Search over strain along [100] under uniaxial stress for a target transverse strain of PdPt3Si3Ge (Pm)

The question addressed is at which strain along [100] under uniaxial stress the transverse strain of PdPt3Si3Ge (Pm) reaches 0.58 %, within 0.07 %. This is answered by LDA calculations in GPAW. For this question, results can be obtained at -2, -1, +1 and +2 % only.

A first run was made at +2 %, giving -0.70 %.

Because a crystal that is stretched in one direction usually shrinks across it, a value that is too low indicates on which side the next setting should lie. The run is therefore made with -1 %. It gives 0.36 %.

The linear estimate based on the last two runs is about -1.6 %. Since -2 % is the nearest available setting, it was chosen, giving 0.71 %.

The search is concluded without a suitable setting being found. The target, 0.58 %, falls between the results for -2 % and -1 %, but both lie outside the tolerance. The best result is 0.71 %, obtained with -2 %, and the target would be reached at about -1.6 % by linear interpolation.